Target: a density of 2.854 g/cm³ for Na3ScF6 (P2_1/c), within 0.007 g/cm³. Setting: biaxial strain in the (001) plane. Method: PBEsol in VASP. Calculations are available only at -2, -1, 0, +1 and +2 %.

The search begins at 0 %, with a result of 2.887 g/cm³.

The current result is too high. It is known that stretching a crystal usually lowers its density. The search therefore moves to +2 %, which gives 2.816 g/cm³.

Drawing a straight line through the last two results points to about +0.9 %. At the nearest setting, +1 %, the result is 2.853 g/cm³.

This value is close enough to 2.854 g/cm³. The search is complete after three runs.